How to screen crystals of space group Pm that contain antimony for a target formation energy

Here we look for a crystal with a formation energy of -0.09 eV/atom, within 0.02 eV/atom, among 10 crystals of space group Pm that contain antimony. One candidate at a time is calculated with PBEsol using Quantum ESPRESSO 7.5.

The table below collects the volume per atom for all candidates, known from earlier calculations.

| candidate | volume per atom (Å³) |
|---|---|
| AlGaIn2SbAs3 | 26.8 |
| AlGa4In3Sb8 | 30.7 |
| TaNbVSbO10 | 15.4 |
| AlGa2InSb2As2 | 27.0 |
| GaInSbP | 26.7 |
| CuAu3Pd2Si3Sb | 16.6 |
| Al3InSbN3 | 15.9 |
| GaIn3SbAs3 | 28.3 |
| AlGa3Sb3P | 26.4 |
| Si3Ge3Sb8 | 31.9 |

Among crystals of space group Pm that contain antimony, those with a larger volume per atom have mostly shown a higher formation energy in earlier results. That rule guides the choice here.

Starting with GaIn3SbAs3, the calculation yields -0.15 eV/atom. Because the result is too low, we choose AlGa4In3Sb8, whose volume per atom of 30.7 Å³ is larger. Its result is -0.08 eV/atom. This is the crystal we were looking for, so the search is finished.